## A search of crystals of space group R3m for a given maximum zone-centre phonon frequency without LO shift

This experiment searches 11 crystals of space group R3m for a maximum zone-centre phonon frequency without LO shift of 181.60 cm⁻¹, allowing 8.00 cm⁻¹ either way. Each candidate is calculated separately with RPBE, using SIESTA.

As a guide, the mean atomic mass of each candidate, already known, is listed in the following table.

<table>
<tr><th>candidate</th><th>mean atomic mass (u)</th></tr>
<tr><td>Li3GaIn</td><td>41</td></tr>
<tr><td>MgHgTeSe</td><td>108</td></tr>
<tr><td>AlInAs2</td><td>73</td></tr>
<tr><td>Mg4TeSe3</td><td>58</td></tr>
<tr><td>Mg2Zn3Cd2Se7</td><td>73</td></tr>
<tr><td>CdPbTeSe</td><td>132</td></tr>
<tr><td>ZnHgSeS</td><td>94</td></tr>
<tr><td>MgSnAs2</td><td>73</td></tr>
<tr><td>CsLaNF</td><td>76</td></tr>
<tr><td>AlInBi2</td><td>140</td></tr>
<tr><td>Si3Sn</td><td>51</td></tr>
</table>

In earlier results for crystals of space group R3m, those with a higher mean atomic mass mostly had a lower maximum zone-centre phonon frequency without LO shift. This trend is used to decide which candidate to try next.

We start with Li3GaIn. Its maximum zone-centre phonon frequency without LO shift comes out as 359.87 cm⁻¹. Since the value is too high, the next crystal should have a higher mean atomic mass. The choice is ZnHgSeS, at 94 u, and it yields 287.60 cm⁻¹. The result lies above the target, which points to a higher mean atomic mass. The next candidate is CdPbTeSe, with 132 u, and it gives 118.24 cm⁻¹. Joining the last two results by a straight line gives a mean atomic mass of roughly 118 u for the target. The nearest candidate left is MgHgTeSe (108 u), and it gives 271.95 cm⁻¹. The search is concluded at this step. Given the rule that guided it and the values obtained, the mean atomic mass sought lies between 108 u and 132 u. Among the candidates that have not been tried, there is none in this range. For comparison, the closest result was that of CdPbTeSe, at 118.24 cm⁻¹, after four runs in total.